The question is at which thickness of a film with (001) faces the minimum direct gap of ScN (rock salt) reaches 1.001 eV, within 0.010 eV. We answer it with HSE03 calculations in the unnamed code. The crystal structures had been relaxed with PBE before these calculations. Keep in mind that calculations are possible at 6.8, 11.3, 15.8 and 20.3 Å and at no other settings.

The first run, at 15.8 Å, gives 0.760 eV.

This is too low, and one point alone does not tell us which way to move. The second run, at 6.8 Å, gives 1.008 eV.

With this, the target of 1.001 eV is met within the tolerance, and the search stops.